At which biaxial strain in the (001) plane does PtRu (P4/mmm) have a strain normal to the plane of 0.946 %, to within 0.200 %? We address this with r2SCAN calculations in VASP. Runs were possible only at the settings -1.6, -0.8, +0.8 and +1.6 %.

The starting point is −1.6 %. It gives 1.730 %. The result so far is too high. It is known that a crystal that is stretched in a plane usually gets thinner across it. The next run therefore uses +0.8 %. It gives −0.825 %. Fitting a straight line to the last two runs points to about −0.86 %. We take −0.8 % as the nearest option. The result is 0.856 %. The result falls within the tolerance. In total, the search took three runs.